In this example we ask at which biaxial strain in the (110) plane the mean nearest-neighbour distance of Al (fcc) reaches 2.80 Å, within 0.01 Å. We answer the question with calculations using PBEsol in GPAW. It should be kept in mind that runs are possible at -3.6, -2.4, -1.2 and 0 % and at no other settings.

To begin with, we try 0 %, and the result is 2.84 Å. The value so far is too high. We know that stretching a crystal usually moves its atoms apart, so the next setting to try is −2.4 %. It gives 2.77 Å.

The last two runs define a straight line, which crosses the target at approximately −1.4 %. At the nearest available setting, −1.2 %, we obtain 2.81 Å. Since this value is close enough to the target of 2.80 Å, the search is complete. It took three runs.